Among 15 crystals that contain sulfur, one with a formation energy of -0.487 eV/atom is wanted, to within 0.030 eV/atom. The formation energy is obtained for each candidate in turn with revPBE, using SIESTA 5.4.2. Each candidate is listed below together with its mean atomic mass, which is already known.

```json
[
  {"candidate": "Hg5Te2Se2S", "structure": "R3m", "mean atomic mass (u)": 145},
  {"candidate": "ZrZnCu2S4", "structure": "I-4", "mean atomic mass (u)": 51},
  {"candidate": "Cd2SeS", "structure": "P4/mmm", "mean atomic mass (u)": 84},
  {"candidate": "Hg6TeS5", "structure": "P3m1", "mean atomic mass (u)": 124},
  {"candidate": "Ta9Co2S6", "structure": "P-62m", "mean atomic mass (u)": 114},
  {"candidate": "ZnS", "structure": "P3m1", "mean atomic mass (u)": 49},
  {"candidate": "BeCd2HgS4", "structure": "Pm", "mean atomic mass (u)": 70},
  {"candidate": "CdZnS2", "structure": "P3m1", "mean atomic mass (u)": 60},
  {"candidate": "CdSnSeS", "structure": "Pmm2", "mean atomic mass (u)": 86},
  {"candidate": "Ba3Sr3Pb2S2", "structure": "P-4m2", "mean atomic mass (u)": 115},
  {"candidate": "Cd2SeS", "structure": "P-6m2", "mean atomic mass (u)": 84},
  {"candidate": "ZnS", "structure": "rock salt", "mean atomic mass (u)": 49},
  {"candidate": "SrCoSO", "structure": "Pmmm", "mean atomic mass (u)": 49},
  {"candidate": "HfP2S6", "structure": "Fdd2", "mean atomic mass (u)": 48},
  {"candidate": "NaLiS2", "structure": "P3m1", "mean atomic mass (u)": 24}
]
```

Previous work on crystals that contain sulfur shows that a higher mean atomic mass usually goes with a higher formation energy. Within crystals that contain sulfur, this serves as a guide when choosing which candidate to calculate.

1. First, ZrZnCu2S4 is calculated, giving a formation energy of -0.784 eV/atom.
2. The value is too low. A crystal with a higher mean atomic mass is taken next, Cd2SeS (P4/mmm) (84 u), and gives -0.505 eV/atom.

This is the crystal sought, as its value is close enough to -0.487 eV/atom.